# Finding a crystal with a wanted density among crystals of space group P4/mmm that contain silicon

A density of 8.17 g/cm³, within 0.20 g/cm³, is wanted from one of 12 crystals of space group P4/mmm that contain silicon. Calculations with LDA in GPAW 26.7.0 test the candidates one after another. The mean atomic mass of every candidate is known in advance. It is listed below.

| candidate | mean atomic mass (u) |
|---|---|
| WMoSi4 | 65 |
| TaWSi4 | 80 |
| CoPtSi4 | 61 |
| HfTaSi2 | 104 |
| Sr2SiGeO6 | 37 |
| HfTiSi2 | 71 |
| HfCo2Si | 81 |
| ZnCo2Si | 53 |
| FeSi2 | 37 |
| CoPdSi4 | 46 |
| CoNiSi2 | 43 |
| FeRuSi4 | 45 |

Earlier results on crystals of space group P4/mmm that contain silicon show mean atomic mass and density rising together in most cases. So a higher mean atomic mass points to a higher density.

HfTaSi2 is tried first. Its density is 10.06 g/cm³.

This lies above the target. We move to a lower mean atomic mass and pick HfCo2Si (81 u). It gives 11.02 g/cm³.

HfCo2Si breaks the rule, since its result moved away from the target. The mean atomic mass alone does not decide. We continue. We need to come down, so we choose ZnCo2Si, whose mean atomic mass is lower, at 53 u. This gives 8.35 g/cm³.

So this crystal is the one. The search took three runs.